Using PBEsol in VASP, I searched for the biaxial strain in the (11-20) plane that brings the minimum direct gap of Al2GaIn3N6 (P3m1) to 0.60 eV, within 0.01 eV. The available settings are -2.4, -1.2, 0, +1.2 and +2.4 %. No runs are possible between or beyond these values.

I started at +2.4 %, which gave 0.27 eV.

The first run, made at the limit of the available settings, produced a value that was too low. All remaining candidates therefore lay on one side of it, and of these I took 0 %, which gave 0.57 eV.

The direction was right, but the step was too short, so the next run was at −2.4 %. It gave 0.63 eV.

A linear estimate from the last two runs points to about −1.2 %. I used −1.2 %, the closest available setting, and it gave 0.60 eV.

Since this lies within the tolerance, no further runs were needed. The search took four runs in total.